### Finding the pressure that gives W2Te3Se (P3m1) the wanted density

I looked for the pressure that brings the density of W2Te3Se (P3m1) to 10.280 g/cm³, within 0.050 g/cm³, using PBE+D3(BJ) in VASP. Only 0, 2, 4 and 6 GPa are available as settings for the runs, so intermediate values can't be checked directly.

The first setting tried is 4 GPa, which gives 10.592 g/cm³.

The value so far is too high. Since pressure raises the density, the next setting to try is 2 GPa, which gave 10.302 g/cm³.

Good enough, as it's inside the tolerance, and the search ends there.